For Ag (fcc), we search for the share of Ag replaced by Pt at which the volume per atom equals 15.952 Å³ within 0.100 Å³. All runs use PBE in VASP. The set of possible settings consists of 0, 25, 50, 75 and 100 % and nothing in between.

We begin with 25 %. The result is 17.088 Å³. The result lies above the target. To find the direction, we run at 50 %, which yields 16.554 Å³.

The last two runs, joined by a straight line, reach the target near 78 %. The run at 75 %, the nearest setting, returns 15.961 Å³. We accept this result, since it falls within the tolerance around the target 15.952 Å³. The search ends after three runs.